## Picking a candidate from point defects in crystals that contain gallium by maximum gap near the Fermi level

Among 8 point defects in crystals that contain gallium, we want one whose maximum gap near the Fermi level is 2.80 eV, within 0.09 eV. The maximum gap near the Fermi level is calculated for each candidate in turn, with r2SCAN+D3(BJ) in the unnamed plane-wave code.

The distance to the site's neighbours for each candidate is already known from earlier calculations:

```
candidate     crystal structure                      defect  mean distance to neighbours (Å)
GaSe                   P6_3/mmc  Fe-doped, cell of 32 atoms                             2.43
GaInAs2                     R3m  Cd-doped, cell of 28 atoms                             2.63
GaAs                zinc blende  In-doped, cell of 54 atoms                             2.57
TaGaO4                     P2/c                     6.25% S                             2.30
ScAlGa2In2N6                 Cm   O-doped, cell of 36 atoms                             2.14
NbGaO4                     P2/c   V-doped, cell of 48 atoms                             1.91
AlGa3O6                      R3  Zn-doped, cell of 40 atoms                             2.05
GaCuSe2                   I-42d   O-doped, cell of 40 atoms                             2.25
```

Within point defects in crystals that contain gallium, the maximum gap near the Fermi level is mostly smaller when the distance to the site's neighbours is larger, based on earlier results. We lean on that here.

First up is Cd-doped GaInAs2, with a maximum gap near the Fermi level of 0.32 eV.

Below target, so on to O-doped ScAlGa2In2N6, where the distance to the site's neighbours is smaller (2.14 Å). It gives 1.56 eV.

That is too low, so we move to a crystal with a smaller distance to the site's neighbours: V-doped NbGaO4, at 1.91 Å. It gives 2.77 eV.

The search ends here after three runs: V-doped NbGaO4 gives 2.77 eV, within tolerance of the target of 2.80 eV.